Task: find which of 10 films with (110) faces that contain antimony has a surface energy of 0.582 J/m², within 0.020 J/m². Surface energy is calculated one candidate at a time with PBE in VASP 6.6.1.

Earlier calculations provide the following mean nearest-neighbour distances for the candidates.

```
candidate       crystal structure    film  mean nearest-neighbour distance (Å)
Ga2Ni3Sb2(110)               C2/m   3.6 Å                               2.3685
Sb4Te3Se3(110)               C2/m  14.0 Å                               2.7576
TaCoSb(110)          half-Heusler  10.5 Å                               2.5059
Ga2SbP(110)                Pmn2_1  10.7 Å                               2.4326
Na3Sb(110)                  Fm-3m   8.0 Å                               3.1273
Li3Sb(110)                  Fm-3m   9.3 Å                               2.7178
LiPd2Sb(110)              Heusler   4.5 Å                               2.6643
ZrCoSb(110)          half-Heusler  10.8 Å                               2.5500
AlSb(110)             zinc blende   6.6 Å                               2.6917
ZnSnSb2(110)                I-42d   9.0 Å                               2.7144
```

Earlier results for films with (110) faces that contain antimony mostly pair a larger mean nearest-neighbour distance with a lower surface energy. The next candidate is chosen on that basis.

First run: ZrCoSb(110), giving 1.700 J/m².

The result is above target. Next is Na3Sb(110), with a larger mean nearest-neighbour distance of 3.1273 Å, giving 0.396 J/m².

The result is below target. Next is Sb4Te3Se3(110), with a smaller mean nearest-neighbour distance of 2.7576 Å, giving 0.167 J/m².

Sb4Te3Se3(110) shifted the value the wrong way. Mean nearest-neighbour distance does not account for everything here. LiPd2Sb(110) follows, chosen for its smaller mean nearest-neighbour distance of 2.6643 Å. Result: 0.641 J/m².

The last two results, joined by a straight line, point to a mean nearest-neighbour distance of about 2.6759 Å. Next is AlSb(110) (2.6917 Å): 0.573 J/m².

The target is met within the tolerance, and this crystal ends the search.